Target: a lattice parameter a of 8.54 Å for MoP2 (C2/m), within 0.03 Å. The setting varied is share of P replaced by As, and each run uses PBEsol in VASP. Runs can be performed only at 0, 25, 50, 75 and 100 %.

First run: 8.59 Å at 25 %.

The value is too high. With only one run the direction is unknown, so a second run follows at 50 %, giving 8.77 Å.

That moved away from the target. Going the other way, to 0 %, gives 8.44 Å.

The search ends without a match. The target of 8.54 Å falls between the results for neighbouring settings 0 % and 25 %, yet both miss the tolerance. 25 % comes closest, with 8.59 Å, and linear interpolation puts the target near 17 %.